The question for this part of the work was at what share of Ta replaced by In the film height of TaS2 (sheet) comes to 2.959 Å, within 0.005 Å. We answered it with PBE calculations in VASP 6.6.1. The set of settings we were able to run comprises 0, 8.33, 14.29 and 25 % and nothing else.

The first run, at 8.33 %, gave 3.062 Å. That was higher than wanted, but one run could not show which way to go, so we probed at 14.29 % as well and found 3.042 Å.

The direction was right but the step was too small, so the following run went further, to 25 %, where we found 2.961 Å. This lies within the tolerance, so the search ended here after three runs.